## Selecting from crystals of space group C2/m by maximum zone-centre phonon frequency without LO shift

One candidate at a time, calculations with SevenNet-l3i5 in SevenNet determine the maximum zone-centre phonon frequency without LO shift until one of 12 crystals of space group C2/m gives 580.5 cm⁻¹ within 20.0 cm⁻¹.

The following table gives the mean nearest-neighbour distance of each candidate from earlier calculations.

| candidate | mean nearest-neighbour distance (Å) |
|---|---|
| Mg2Cu3O5 | 1.990 |
| Ni2PdPt | 2.619 |
| In4PClO4 | 2.268 |
| Ta2Nb2CrN5 | 2.098 |
| Sc5Ga2N7 | 2.177 |
| SrZrCo4Ge4 | 2.452 |
| Mg2ZnCdSe4 | 2.739 |
| Zr2Ta2ReW | 2.865 |
| SiGePb2O8 | 1.884 |
| CaAl2Ga2 | 2.713 |
| La2ScGaO6 | 2.092 |
| Ge8Te3Se2S3 | 2.692 |

The search relies on a trend from earlier results for crystals of space group C2/m: where the mean nearest-neighbour distance is larger, the maximum zone-centre phonon frequency without LO shift is mostly lower.

Starting with Zr2Ta2ReW, the search obtains 223.4 cm⁻¹. Since the value lies below the target, the search picks In4PClO4, whose mean nearest-neighbour distance of 2.268 Å is smaller. It gives 546.5 cm⁻¹. A straight line through the last two results puts the target at a mean nearest-neighbour distance of about 2.205 Å. Among the remaining candidates, Sc5Ga2N7 comes nearest (2.177 Å) and gives 650.3 cm⁻¹. After three runs, the search stops with no crystal found. The results and the guiding rule give the wanted crystal a mean nearest-neighbour distance between 2.177 Å and 2.268 Å, yet none of the untried candidates lies there. In4PClO4 comes closest, with 546.5 cm⁻¹.